**Finding the biaxial strain in the plane normal to [001] that gives TiO2 (anatase) a chosen band gap**

Our task is to find the biaxial strain in the plane normal to [001] at which TiO2 (anatase) has a band gap of 1.90 eV, within 0.01 eV. Calculations with PBEsol, run in the unnamed plane-wave code, will answer it. Only the settings 0, +0.6, +1.2, +1.8, +2.4 and +3 % are open to calculation, and no values in between can be tried.

Starting at 0 %, we find 2.11 eV. Starting at an end of the range gave a value that was too high. That leaves a single direction to search in, and the next choice is +1.2 %. It yields 1.99 eV. Since we are closer but not yet there, the next run goes further, to +2.4 %. It gives 1.90 eV. The run at +2.4 %, with 1.90 eV, meets the target, and we stop after three runs.